Among 14 crystals that contain sulfur, one is sought whose density lies within 0.2 g/cm³ of 4.5 g/cm³. Candidates are calculated one after the other, using optB86b-vdW in VASP 6.6.1.

The table below gives the known mean atomic mass of every candidate.

\begin{tabular}{lrr}
\hline
candidate & structure & mean atomic mass (u) \\
\hline
WTeS & P-6m2 & 114.5 \\
Ga4Te2SeS & P3m1 & 80.6 \\
In4Te2SeS & P3m1 & 103.2 \\
InS & I4/mcm & 73.4 \\
HgS & wurtzite & 116.3 \\
WMoS4 & P-3m1 & 68.0 \\
Zr3TiS8 & R-3m & 48.2 \\
BeS & NiAs type & 20.5 \\
ReWTe2S2 & P3m1 & 114.9 \\
Ge3Se2S & P-3m1 & 68.0 \\
ScBi2S4I & P4/mmm & 89.8 \\
Zn2AlAgSe2S2 & Fmm2 & 61.0 \\
Ge4TeSeS2 & Pm & 70.2 \\
InTl3S4 & I422 & 107.0 \\
\hline
\end{tabular}

Among crystals that contain sulfur, those with a higher mean atomic mass mostly have a higher density. The search uses this as a guide.

1. The first candidate is Ga4Te2SeS. Its density comes out at 5.0 g/cm³.
2. The result is above the target. The next candidate should have a lower mean atomic mass. InS, at 73.4 u, gives 4.9 g/cm³.
3. Linear estimate from the last two results: mean atomic mass of about 44.6 u. Nearest remaining candidate: Zr3TiS8, at 48.2 u. Result: 3.6 g/cm³.
4. The result is below the target. The next candidate should have a higher mean atomic mass. WMoS4, at 68.0 u, gives 6.3 g/cm³.
5. A straight line through the last two results puts the target at a mean atomic mass of about 54.8 u. Of the candidates left, Zn2AlAgSe2S2 comes nearest, with 61.0 u. It gives 4.6 g/cm³.

That is close enough to 4.5 g/cm³. This crystal is the one looked for.